The question here is which of 8 single layers has an effective hole mass of 0.701 mₑ, within 0.100 mₑ. The effective hole mass is calculated one candidate at a time with PBE+D3 in CP2K.

Earlier calculations provide the minimum direct gap for every candidate, as summarised below.

| candidate | minimum direct gap (eV) |
|---|---|
| SnSe2 | 1.10 |
| GePH6F | 5.06 |
| PbO | 2.80 |
| GaInTeSe | 0.48 |
| SiPH6F | 5.50 |
| Cd2SbPS6 | 1.52 |
| BiSbTe2Se | 1.10 |
| ZnSn3O4 | 2.71 |

The choice of candidates is guided by earlier results for single layers, in which a larger minimum direct gap mostly came with a larger effective hole mass. Starting with PbO, we obtain an effective hole mass of 1.340 mₑ. Since the value is too high, the next candidate is Cd2SbPS6, with a smaller minimum direct gap of 1.52 eV. Its result is 0.607 mₑ. This is the crystal that was looked for, so the search ends here.